LaVO4 (I4_1/amd): the pressure needed for a target birefringence

This search finds the pressure that gives LaVO4 (I4_1/amd) a birefringence of 0.221, within 0.001. Each run is a PBEsol calculation in the unnamed code. No setting other than 0, 1.5, 3 and 4.5 GPa can be run.

A first calculation at 0 GPa returns 0.231. An extreme setting was tried first and returned a value above the target. The search continues on the one side left, with 1.5 GPa, which gives 0.226. By a linear estimate the target lies at about 3.0 GPa. The run at 3 GPa, the nearest setting, gives 0.221. That result meets the target of 0.221 within the tolerance. The search stops after three runs.